The question was which of 12 crystals that contain magnesium had a band gap of 1.4 eV, within 0.1 eV. The band gap was calculated with LDA in VASP, one candidate at a time. The table below lists the mean nearest-neighbour distance of the candidates, taken from earlier calculations.

```
candidate	mean nearest-neighbour distance (Å)
Mg2Sn (antifluorite)	2.89
Mg2Co3Ni3C2 (P4mm)	2.00
MgZnTe2 (R3m)	2.64
Mg2Ti3SnO10 (Cm)	1.90
MgSb (Pbca)	2.80
Mg3SeS2 (P3m1)	2.44
MgCdSe2 (P-4m2)	2.56
MgTe (P4_2/mnm)	2.75
Mg5Al3 (C2)	2.95
LiMg7 (P-6m2)	3.07
Mg3Zn2CdSe6 (P3m1)	2.49
Mg3Cd4HgSe8 (Pm)	2.57
```

Previous results had indicated that, among crystals that contain magnesium, a larger mean nearest-neighbour distance usually meant a smaller band gap, and candidates were chosen with this in view.

1. Starting with Mg2Sn, the calculation gave 0.0 eV.
2. Since the result was too low, the search moved to Mg3SeS2, a crystal with a smaller mean nearest-neighbour distance of 2.44 Å. Its value was 2.6 eV.
3. A linear estimate from the last two results placed the target near a mean nearest-neighbour distance of 2.65 Å. The closest remaining candidate was MgZnTe2, with 2.64 Å, which gave 1.3 eV.

This crystal matched the target, and the search was complete after three runs.